Among 12 crystals of space group Pm, one with an effective electron mass of 0.55 mₑ, within 0.02 mₑ, is sought. Candidates are calculated one at a time with PBEsol in CP2K. The table lists the band gap for each candidate, taken from earlier calculations.

```json
[
  {"candidate": "ZrSi2GeSn2N8", "band gap (eV)": 1.471},
  {"candidate": "HfSiGeSn3N8", "band gap (eV)": 1.025},
  {"candidate": "Hf2WMoO10", "band gap (eV)": 0.867},
  {"candidate": "ZrSn2N4", "band gap (eV)": 0.833},
  {"candidate": "ZrHf2GeO8", "band gap (eV)": 3.768},
  {"candidate": "WSnO5", "band gap (eV)": 0.435},
  {"candidate": "HfSi3GeSnN8", "band gap (eV)": 1.970},
  {"candidate": "HfSi4GeN8", "band gap (eV)": 2.775},
  {"candidate": "ZrHf2TiO8", "band gap (eV)": 3.055},
  {"candidate": "BaZn4Pb7S12", "band gap (eV)": 1.267},
  {"candidate": "HfGeSn4N8", "band gap (eV)": 0.372},
  {"candidate": "ZrHfGeSnO8", "band gap (eV)": 1.673}
]
```

The choice rests on earlier results for crystals of space group Pm, in which a larger band gap mostly comes with a larger effective electron mass.

The search starts with ZrHfGeSnO8, which gives 0.35 mₑ. That lies below the target. Choosing a larger band gap leads to HfSi3GeSnN8, at 1.970 eV, which gives 0.35 mₑ. Since the value is too low, HfSi4GeN8 follows, with its larger band gap of 2.775 eV. The result is 0.55 mₑ. Its result matches the target of 0.55 mₑ within the tolerance, and the search stops after three runs.